## K3NaCr2O8 (P-3m1): finding the pressure that gives a chosen lattice parameter c

For K3NaCr2O8 (P-3m1), the aim is a lattice parameter c of 7.2579 Å within 0.0100 Å. The pressure is varied, and each setting is calculated with r2SCAN in VASP. We were able to run the calculations at 0, 1.5, 3, 4.5 and 6 GPa, and at no other settings.

Starting at 0 GPa, we obtain 7.4869 Å.

With the value too high, the choice of the next setting follows from the fact that pressure usually shortens the lattice parameters. Accordingly, 3 GPa is tried next, and it yields 7.3482 Å.

Based on a linear estimate through the last two runs, the target should lie at about 5.0 GPa. At 4.5 GPa, the nearest available setting, the result is 7.2962 Å.

Drawing a straight line through the two most recent points gives roughly 5.6 GPa for the target. The closest setting we can use is 6 GPa, and it yields 7.2519 Å.

This lies within the tolerance, which completes the search.